This section seeks the biaxial strain in the (001) plane that brings the volume per atom of Al2Au (antifluorite) to 18.66 Å³, within 0.02 Å³. The calculations are done with SevenNet-l3i5 in SevenNet 0.13.0. Within this work, runs are possible at -1, 0, +1 and +2 % and at no other settings.

With 0 % as the first setting, the result is 18.57 Å³.
It is known that stretching a crystal usually gives it more volume. With the present value too low, the next run therefore uses +1 %, which yields 18.67 Å³.
The tolerance is satisfied at this point, which concludes the search.
By interpolation between the runs, the exact value of 18.66 Å³ corresponds to about +0.90 %.